# Minimum direct gap of Mg2Zn2SeS3 (Amm2) as a function of biaxial strain in the (100) plane

Which biaxial strain in the (100) plane gives Mg2Zn2SeS3 (Amm2) a minimum direct gap of 1.985 eV within 0.020 eV? Calculations with PBE in GPAW answer this. Calculations are available only at -2, -1, 0, +1 and +2 %.

We start at -1 % and obtain 2.204 eV. The result is above the target. A run at +1 % shows which way to move, giving 1.982 eV. This meets the target within the tolerance, which ends the search.